The biaxial strain in the (001) plane at which SiGe5N8 (I-4) attains a specified mean nearest-neighbour distance

For SiGe5N8 (I-4), the question is which biaxial strain in the (001) plane yields a mean nearest-neighbour distance of 1.8049 Å, within 0.0007 Å. The answer is sought through PBEsol calculations performed with the unnamed plane-wave code. Calculations are available only at the following settings: -1, 0, +1 and +2 %.

The run at +1 % returns 1.8107 Å. At this stage the result is too high. It is known that stretching a crystal usually moves its atoms apart. The search therefore moves to 0 %, where the value is 1.8071 Å. A straight line through the last two runs reaches the target at about −0.6 %. The nearest available setting, −1 %, gives 1.8036 Å. No available setting meets the tolerance. The target of 1.8049 Å lies between the results for −1 % and 0 %, which are neighbouring settings, yet neither result is close enough. The nearest is −1 %, with 1.8036 Å. Linear interpolation between the two results reaches the target at about −0.6 %.

The table below lists all runs described above, in the order in which they were carried out.

```
strain (%),mean nearest-neighbour distance (Å)
1,1.8107
0,1.8071
-1,1.8036
```